**The shear modulus of crystals that contain indium: a search for a target value**

The question is this. Which of 11 crystals that contain indium has a shear modulus of 47.9 GPa, within 2.0 GPa? The shear modulus is calculated for one candidate at a time, with MACE-MPA-0 in MACE.

We begin with known results. Earlier calculations provide the formation energy of each candidate, as listed below.

| candidate | structure | formation energy (eV/atom) |
|---|---|---|
| Ga2InCuO4 | P-6m2 | -1.505 |
| YGaIn2O6 | P-6m2 | -2.173 |
| In6Sb2P3N | P3m1 | 0.004 |
| InAgBi2 | P-6m2 | 0.059 |
| ThInIr | P-62m | -0.760 |
| Nb6InPb | Pm-3 | 0.038 |
| In4CuPd | I422 | -0.210 |
| Al3In2As4P | Cm | -0.385 |
| InTlP2 | R3m | -0.016 |
| Mg2AlIn3O8 | R-3m | -2.252 |
| AlGa2In2P5 | R3m | -0.356 |

For crystals that contain indium, earlier results indicate that the formation energy and the shear modulus tend to move in opposite directions. This informs which candidate to try.

1. A first calculation, for AlGa2In2P5, gives a shear modulus of 36.6 GPa.
2. Too low. We move to a lower formation energy and select ThInIr, with -0.760 eV/atom. There the value is 39.1 GPa.
3. A straight line through the two latest results suggests a formation energy of about -2.182 eV/atom. Since YGaIn2O6 lies nearest, at -2.173 eV/atom, it is calculated next. The value is 46.9 GPa.

The target is reached with YGaIn2O6, at 46.9 GPa. In total, three runs were needed.